Which of 10 crystals of space group P-43m has a mean nearest-neighbour distance of 1.6993 Å, within 0.0400 Å, is examined here with SCAN in VASP, the mean nearest-neighbour distance being calculated for one candidate at a time.

Known values of the mean atomic mass for the candidates are collected in the following table.

```
candidate  mean atomic mass (u)
Si3Ge5                     55.9
ScB3N4                     16.7
Si3Bi4                    131.5
Si3As4                     54.8
B4PN3                      14.5
Cd4TeS3                    84.2
Si3Sb4                     81.6
Ga4AsN3                    49.5
Si3P4                      29.7
Ga4As3P                    66.8
```

In earlier results for crystals of space group P-43m, crystals with a higher mean atomic mass were mostly found to have a larger mean nearest-neighbour distance, and this was taken into account in choosing the next candidate.

1. For Ga4As3P, the first crystal calculated, the mean nearest-neighbour distance comes out as 2.4063 Å.
2. This result is too high, so a crystal with a lower mean atomic mass is taken next: B4PN3, with a mean atomic mass of 14.5 u. It gives 1.6627 Å.

This crystal is therefore the one that was sought, and the search was concluded after two runs.